## Dependence of the volume per atom of Zn2SnO4 (Pbam) on biaxial strain in the (001) plane

The aim is the biaxial strain in the (001) plane that brings the volume per atom of Zn2SnO4 (Pbam) to 11.28 Å³ within 0.01 Å³. The calculations use rigid-ion Morse in LAMMPS. Calculations are available only at -0.5, 0, +0.5 and +1 %.

Starting at 0 %, we obtain 11.36 Å³. It is known that stretching a crystal usually gives it more volume. As the result was too high, the search moved to -0.5 % and obtained 11.28 Å³. The result meets the target of 11.28 Å³ within the tolerance, ending the search after two runs.